# Finding the biaxial strain in the (001) plane that gives NbAlFe2 (Heusler) a chosen in-plane stress

Which biaxial strain in the (001) plane yields an in-plane stress of -7.12 GPa (within 0.70 GPa) for NbAlFe2 (Heusler)? We answer with PBEsol calculations in GPAW. Only -1.5, -0.75, +0.75 and +1.5 % are available as settings for the runs.

We begin with -0.75 %. The result is -3.50 GPa.

The current result is too high. We use the fact that more stretching needs more tensile stress and choose -1.5 % as the next setting. This run gives -7.14 GPa.

This matches the target -7.12 GPa within the tolerance, so no further run is needed. The search uses two runs.